# Strain normal to the plane of WMoSb2P2 (Cm) as a function of biaxial strain in the (001) plane

The aim is to find the biaxial strain in the (001) plane at which WMoSb2P2 (Cm) has a strain normal to the plane of -1.67 % to within 0.20 %. Each run is a PBEsol calculation in VASP 6.6.1. The accessible settings are limited to -2.4, -1.2, +1.2 and +2.4 %.

The first run, at +1.2 %, gives -0.93 %. The search moves to +2.4 %, because the value is too high and a crystal that is stretched in a plane usually gets thinner across it. The result there is -1.81 %. This meets the target within the tolerance, which ends the search.